Here the biaxial strain in the (001) plane is varied until the density of KNa2Sb (Heusler) lies within 0.005 g/cm³ of 3.013 g/cm³. Every run uses PET-MAD-S 1.6 and the program UPET. Only the settings -1.6, -0.8, 0, +0.8 and +1.6 % can be computed. Intermediate values are not available.

The first run, at 0 %, gives 3.023 g/cm³. As the current value is too high and stretching a crystal usually lowers its density, the search moves to +1.6 %. This gives 2.968 g/cm³. The target lies between the results at 0 % and +1.6 %, so the next run is at +0.8 %, between the two. It gives 2.997 g/cm³. The neighbouring settings 0 % and +0.8 % give results on either side of the target of 3.013 g/cm³, and neither is within the tolerance. Of the two, 0 % comes closer, with 3.023 g/cm³. If the result varied linearly between them, the target would be reached at about +0.31 %.